Which of 11 crystals of space group P-3m1 has a maximum zone-centre phonon frequency without LO shift of 238.6 cm⁻¹, within 20.0 cm⁻¹? To find out, the maximum zone-centre phonon frequency without LO shift is calculated with PET-OMat-S in UPET for one candidate at a time. Each candidate has a bulk modulus known from earlier calculations. These values appear in the following table.

```
candidate    bulk modulus (GPa)
MnCo2RuSi2                206.1
Mg2CdBi2                   37.8
CoAuSn2                    94.2
InCuSn2                    42.3
Ni2Ge3                    110.7
Al6Co2AgIr3               174.5
Ni2HgSn                   108.2
Co6Pd                     171.2
HfTi2CN2                  246.9
Hf2TaC3                   254.9
Ti4V2CN                   148.1
```

For crystals of space group P-3m1, earlier results link a higher bulk modulus to a higher maximum zone-centre phonon frequency without LO shift in most cases. The choice of the next candidate follows this rule.

The first candidate is InCuSn2, whose maximum zone-centre phonon frequency without LO shift comes out at 153.9 cm⁻¹.

With the last value too low, CoAuSn2 is taken next, as its bulk modulus (94.2 GPa) is higher. The calculation yields 208.6 cm⁻¹.

Fitting a straight line to the last two results gives about 122.7 GPa as the bulk modulus for the target. With 110.7 GPa, Ni2Ge3 is the nearest candidate left, and it comes out at 221.1 cm⁻¹.

The crystal sought is therefore this one, found within the tolerance of the target after three runs.